## Tuning the minimum direct gap of Al3As2P (Imm2) by strain along [100] under uniaxial stress

To establish the strain along [100] under uniaxial stress at which the minimum direct gap of Al3As2P (Imm2) equaled 1.677 eV to within 0.006 eV, a series of PBE calculations was run in Quantum ESPRESSO. Only the settings -1, 0, +1 and +2 % were available for the calculations.

We started at 0 % and obtained 1.616 eV. The first value was too low. To find the direction of change, a run at +2 % was added, yielding 1.676 eV. The target of 1.677 eV was thus met within the tolerance, and no further runs were made.